Among 9 crystals of space group Pm that contain nitrogen, the search looks for a formation energy of −0.6420 eV/atom, allowing 0.0400 eV/atom. Each candidate is calculated separately with PBEsol in the unnamed code. Known values of the volume per atom, from previous calculations, for all candidates:

```
candidate       volume per atom (Å³)
Al2Ga4In2As5N3                18.702
TiSi4GeN8                     11.298
Y2ScGaN4                      14.947
Ag2SeC2SN2                    23.032
TaNb7C2N2                     13.602
SiGe3Sn2N8                    13.215
Nb2Cr3Mo3N8                    9.533
AlGa2AsN2                     15.070
ZrHfSi3GeN8                   12.415
```

Previous results on crystals of space group Pm that contain nitrogen indicate that the formation energy is mostly higher when the volume per atom is larger. This trend directs the search. First, SiGe3Sn2N8 is calculated. Result: −0.1027 eV/atom. Above target, so the next candidate is Nb2Cr3Mo3N8, with a smaller volume per atom of 9.533 Å³. It gives −0.6378 eV/atom. This crystal is the one sought, and the search stops after two runs.